At which biaxial strain in the (100) plane does the lattice thermal conductivity at 300 K of SnO2 (rutile) reach 38.60 W/(m K)? A deviation of 0.08 W/(m K) is allowed. The runs use PBEsol in VASP 6.6.1. The settings at which a calculation may be performed are restricted to -0.75, 0, +0.75 and +1.5 %.

Start at +0.75 %. The result is 36.61 W/(m K).
The value is below the target. The direction is not yet known. A second run at 0 % gives 38.44 W/(m K).
The last step went the right way but not far enough. So the next run is further on, at −0.75 %. It gives 38.64 W/(m K).
This result is within the tolerance. In total the search used three runs.